The volume per atom of Au4Mo (C2/m) should reach 17.24 Å³ within 0.01 Å³. The biaxial strain in the (010) plane is varied to find the point. Method: EAM, program: LAMMPS 22 Jul 2025. The available settings are -1, 0, +1 and +2 %. No others can be run.

Starting point: +1 %. Result: 17.22 Å³. The result is too low. From physics, stretching a crystal usually gives it more volume. That points to +2 % as the next setting. +2 % gives 17.27 Å³. The target of 17.24 Å³ is not met by any setting. It lies between the results for +1 % and +2 %. Both miss the tolerance. +1 % gives the closest value, 17.22 Å³. Interpolation suggests about +1.4 %.